**Tuning the lattice parameter a of AlRu (CsCl type) through the share of Ru replaced by Co**

The aim is to find the share of Ru replaced by Co at which AlRu (CsCl type) has a lattice parameter a of 2.98 Å, to within 0.01 Å. Each run uses PET-MAD-S 1.6 in UPET 0.3.1. The accessible settings are limited to 0, 25, 50, 75 and 100 %.

At 50 %, the starting point, the result is 2.92 Å. This is too low, and one run does not show which direction to take. A second run at 75 % gives 2.87 Å. A linear estimate from the last two results puts the target near 20 %. The closest setting available, 25 %, gives 2.95 Å. The last two runs, joined by a straight line, meet the target near 6 %. Of the available settings, 0 % is closest. It gives 2.98 Å. This is within the tolerance, and the search ends.

All runs are collected in the following table, in chronological order.

| share replaced (%) | a (Å) |
|---|---|
| 50 | 2.92 |
| 75 | 2.87 |
| 25 | 2.95 |
| 0 | 2.98 |